The aim is to find the thickness of a film with (11-20) faces at which AlAgO2 (R-3m) attains a mean nearest-neighbour distance of 1.8690 Å (tolerance 0.0010 Å). Calculations with PBEsol in VASP 6.6.1 are used to answer this. Results can be obtained at 4.3, 5.8, 7.2 and 8.6 Å. Intermediate or additional settings are not available.

A first calculation is made at 7.2 Å, with the result 1.8888 Å.
The value exceeds the target, and one run alone does not indicate the direction of change. A second run at 5.8 Å yields 1.8691 Å.
The target is thereby reached within the tolerance, which ends the search after a total of two runs.